Calculations with Stillinger-Weber in LAMMPS are used to find the pressure at which the lattice parameter a of CdZnS2 (P-4m2) comes to 3.98 Å, within 0.01 Å. The choice is limited to 0, 1.5, 3 and 4.5 GPa, since these are the only settings at which runs can be made.

Starting at 0 GPa, the calculation gives 4.00 Å. It is known that pressure usually shortens the lattice parameters. As the value obtained so far is too high, the search moves to 1.5 GPa, and the result there is 3.98 Å. This meets the target of 3.98 Å within the tolerance, and no further runs are needed.